Calculations with RPBE in SIESTA were used to locate the share of Ni replaced by Pd at which the lattice parameter a of NiPtSi2 (Pm) came to 5.5010 Å, within 0.0100 Å. Only the settings 0, 25, 50, 75 and 100 % were available for the calculations.

The starting point was 100 %, with a result of 5.6951 Å. With the first result too high at an end of the available range, all remaining candidates lay on a single side. 75 % was tried next and gave 5.6351 Å. A straight line through the last two runs reached the target at about 19 %. The nearest available setting, 25 %, gave 5.5068 Å. This met the target of 5.5010 Å within the tolerance, completing the search after three runs.